**Crystals of two elements screened for maximum zone-centre phonon frequency without LO shift**

The question is which of 12 crystals of two elements has a maximum zone-centre phonon frequency without LO shift of 430.3 cm⁻¹, within 10.0 cm⁻¹. I calculated the maximum zone-centre phonon frequency without LO shift for one candidate at a time, with PBEsol in the unnamed plane-wave code.

Below is the mean atomic mass of each candidate, known before the search.

```
candidate,structure,mean atomic mass (u)
V5Sn,Cmmm,62
In2Cu,P4/mmm,98
WMo,R-3m,140
Nb2C,CdI2 type,66
Ge3Sn,Cmmm,84
In3Pb,Cmmm,138
LiGa2,fluorite,49
Zn2Ge,antifluorite,68
CuRh,WC type,83
SrO,P6_3/mmc,52
NiF2,rutile,32
AgMo3,Pm-3n,99
```

The choice was guided by earlier results for crystals of two elements. In those, a higher mean atomic mass mostly came with a lower maximum zone-centre phonon frequency without LO shift. I started with SrO, which gives 316.6 cm⁻¹. That is too low. So the next candidate has a lower mean atomic mass: NiF2, at 32 u. It gives 490.0 cm⁻¹. A straight line through the last two results puts the target at a mean atomic mass of about 39 u. LiGa2 comes nearest among those left, at 49 u. It gives 423.9 cm⁻¹. That settles it, after three runs in total.